### Matching a set substitution energy among indium-doped crystals

Using PET-OMat-S in UPET 0.3.1, candidates from 11 indium-doped crystals are calculated in turn to find a substitution energy of 0.64 eV, within 0.07 eV. Earlier calculations give the change in volume per atom of every candidate:

```
candidate   crystal structure                      defect  change in volume (%)
ZnCd3Se4                P-43m  In-doped, cell of 32 atoms                   2.0
ZnCu2SiSe4             Pmn2_1  In-doped, cell of 32 atoms                   2.0
Cd2HgF6                 P-3m1  In-doped, cell of 36 atoms                   0.4
Ge3SnTe3Se                 Pm  In-doped, cell of 32 atoms                  -0.6
Al5NiCu                   R3m  In-doped, cell of 28 atoms                   2.9
TaNbSi2C4                P3m1  In-doped, cell of 32 atoms                   2.8
SiGe3                   P-4m2  In-doped, cell of 64 atoms                   1.1
Cu2AgSn                Pmn2_1  In-doped, cell of 32 atoms                  -0.4
MgZn3Cd2O6               P3m1  In-doped, cell of 36 atoms                   0.2
Zn6TeS5                    Cm  In-doped, cell of 24 atoms                   3.3
ZnHgSn2Sb4                I-4  In-doped, cell of 32 atoms                  -0.4
```

In indium-doped crystals, change in volume per atom is a useful guide, since earlier results mostly pair a larger change in volume per atom with a higher substitution energy. Starting with In-doped Al5NiCu: 0.91 eV. The value lies above the target. A smaller change in volume per atom is called for, and In-doped TaNbSi2C4, at 2.8 %, gives 1.75 eV. For In-doped TaNbSi2C4 the value moved away from the target, against the rule of thumb. The change in volume per atom alone does not decide, and the search continues. Since the value is too high, In-doped SiGe3 is tried next for its smaller change in volume per atom of 1.1 %. It gives 0.64 eV. That matches the target of 0.64 eV within the tolerance. Search done after three runs.